**Matching a set ionisation energy across films that contain zinc**

This entry searches 12 films that contain zinc for an ionisation energy of 5.854 eV. A deviation of 0.050 eV is accepted. Each candidate is calculated in turn with PBEsol in GPAW 26.7.0. The structures used here come from an earlier relaxation with PBE.

Each candidate has a band gap from earlier calculations. These values are collected in the table.

```
candidate         crystal structure                     film  band gap (eV)
ZnBeO2(110)                   I-42d                    9.1 Å           2.58
ZnHg2Se2S(010)                   Cm                    6.3 Å           1.08
Zn3Se2S(11-20)                 P3m1                    8.0 Å           1.99
ZnCdO2(11-20)                  P3m1                    6.9 Å           0.90
MgZn2Te3(11-20)                P3m1                    8.9 Å           1.89
ZnSe(10-10)                wurtzite                    3.5 Å           2.42
ZnCdHgTe3(010)                    –   9 Å, Te at the surface           1.09
ZnCdSeS(11-20)                 P3m1                    6.1 Å           1.94
Zn4TeSe2S(11-20)               P3m1                    4.1 Å           2.97
ZnWO4(001)                     P2/c                    7.5 Å           2.56
ZnO(10-10)                 wurtzite                    8.5 Å           0.98
Zn4TeS3(10-10)                    –  13 Å, Te at the surface           0.73
```

Earlier results for films that contain zinc show a trend. Those with a larger band gap mostly have a higher ionisation energy. This guides the choice of candidate. The calculation for ZnHg2Se2S(010) comes first. Its ionisation energy is 5.616 eV. A result that is too low calls for a larger band gap. The candidate ZnCdHgTe3(010) has 1.09 eV. It yields 5.134 eV. The step to ZnCdHgTe3(010) went the wrong way. The rule of thumb does not always hold. The band gap is one factor among others. A result that is too low calls for a larger band gap. The candidate MgZn2Te3(11-20) has 1.89 eV. It yields 5.471 eV. If the last two results are joined by a straight line, the target corresponds to a band gap of roughly 2.80 eV. Among those not yet calculated, Zn4TeSe2S(11-20) (2.97 eV) is nearest, and the result is 5.968 eV. The linear estimate from the last two results is a band gap of roughly 2.72 eV. ZnBeO2(110), with 2.58 eV, is the closest of those left, and its result is 6.402 eV. The calculation for ZnBeO2(110) did not bring the target closer. Clearly the band gap does not decide alone. The search continues. To bring the value down, we choose a crystal with a smaller band gap, namely Zn3Se2S(11-20) (1.99 eV). The result is 5.884 eV. The crystal matches the target within the tolerance. No further candidates are needed.